The search is for a crystal among 11 sheets that contain germanium whose minimum direct gap is 0.458 eV within 0.080 eV. Calculations with PBE+D3(BJ) in VASP are done for one candidate at a time. From earlier calculations, mean nearest-neighbour distance is available for every candidate and is given in the table below.

| candidate | form | mean nearest-neighbour distance (Å) |
|---|---|---|
| GaGeTe | 2 layers | 2.521 |
| GeS2 | single layer | 2.247 |
| GeSn3Se4S4 | 2 layers | 2.564 |
| LaYGeI2 | single layer | 3.060 |
| GeSnSe4 | 3 layers | 2.612 |
| GeSeS | single layer | 2.479 |
| CdGeCl6 | single layer | 2.371 |
| Si3GeC2O4 | single layer | 1.731 |
| GeSn2Se4S2 | 2 layers | 2.584 |
| CdGeI4 | 3 layers | 3.002 |
| CdGeBr6 | single layer | 2.553 |

Previous results on sheets that contain germanium were used as a guide. For these, a larger mean nearest-neighbour distance has mostly been accompanied by a smaller minimum direct gap.

The search begins with CdGeBr6. Its minimum direct gap comes out as 1.497 eV. As the result is above the target, CdGeI4 was chosen next for its larger mean nearest-neighbour distance (3.002 Å). This gives 2.339 eV. For CdGeI4, the result went the wrong way despite its mean nearest-neighbour distance. Other factors besides mean nearest-neighbour distance clearly play a part, so further candidates are calculated. To bring the result down, LaYGeI2 was tried, having a larger mean nearest-neighbour distance of 3.060 Å. It gives 0.437 eV. This crystal meets the tolerance and is the one that was looked for.